Band gap of TiPbBi2O6 (R3) as a function of biaxial strain in the (0001) plane

Which biaxial strain in the (0001) plane brings the band gap of TiPbBi2O6 (R3) to 2.40 eV? We accept results within 0.01 eV. Each run is done with VASP 6.6.1 at the r2SCAN level. Runs are only possible at -1, 0, +1 and +2 %.

We start at +2 %. The result is 2.20 eV. Run one sat at the edge of the available settings. The value it gave was too low. So the search can only move one way from here. Next up is 0 %, which gives 2.32 eV. A straight line through the last two points hits the target near -1.3 %. Running at -1 %, the closest setting, gives 2.40 eV. The result falls within the tolerance. The search is done, with three runs in total.